Among platinum-doped crystals, a crystal with a given substitution energy

One at a time, 12 platinum-doped crystals are calculated with PET-OMat-S in UPET until one shows a substitution energy of 3.617 eV, within 0.040 eV. Earlier calculations provide the distance to the site's neighbours for every candidate, as collected in the following table.

\begin{tabular}{lrrr}
\hline
candidate & crystal structure & defect & mean distance to neighbours (Å) \\
\hline
Na2Cd3S4 & P-43m & Pt-doped, cell of 36 atoms & 2.446 \\
Fe2Ni & I4/mmm & Pt-doped, −2\% biaxial strain in the (001) plane, cell of 27 atoms & 2.562 \\
CaNi4Si2Pb & P-6m2 & Pt-doped, cell of 32 atoms & 2.592 \\
MgAg & P4/mmm & Pt-doped, +1.5\% biaxial strain in the (001) plane, cell of 32 atoms & 3.043 \\
Al4CuIr & R-3m & Pt-doped, cell of 24 atoms & 2.563 \\
ThNi2 & cubic Laves & Pt-doped, cell of 24 atoms & 2.657 \\
CaZnNiP2 & I-4m2 & Pt-doped, cell of 25 atoms & 2.541 \\
Ti2Ni & antifluorite & Pt-doped, cell of 24 atoms & 2.627 \\
TiCoMo & Ima2 & Pt-doped, cell of 24 atoms & 2.609 \\
CoNiSi3Ge & R3m & Pt-doped, cell of 24 atoms & 2.487 \\
AlCoCu2 & P4mm & Pt-doped, cell of 32 atoms & 2.702 \\
Al4NiRu3 & Im-3m & Pt-doped, cell of 32 atoms & 2.628 \\
\hline
\end{tabular}

Among platinum-doped crystals, a larger distance to the site's neighbours has mostly gone with a lower substitution energy in earlier results, and this guides the search. To begin with, Pt-doped CoNiSi3Ge is calculated and yields -0.136 eV. Since the result is too low, the next candidate has a smaller distance to the site's neighbours. This is Pt-doped Na2Cd3S4, at 2.446 Å, and it gives 3.635 eV. Since this is within the tolerance of the target value, this crystal is the one that was looked for, found after two runs.